Progress on adjusting thickness of a film with (10-10) faces to bring the minimum direct gap of AlN (wurtzite) to a target value

Using PBE in PySCF 2.15.1, we search for the thickness of a film with (10-10) faces that brings the minimum direct gap of AlN (wurtzite) to 2.98 eV, accepting any result within 0.01 eV. The crystal structures were relaxed beforehand with PBEsol, a different method from the one used for these values. The setup allows runs at 8.1, 10.8, 13.5 and 16.2 Å only, and nothing in between.

Our first calculation was done at 10.8 Å. It gives 2.86 eV.

Too low, and with one run we do not know in which direction to change the setting. The second run, at 8.1 Å, gives 2.75 eV.

The direction was wrong. On the other side, at 16.2 Å, the result is 2.98 eV.

This result is inside the tolerance, so the search is complete.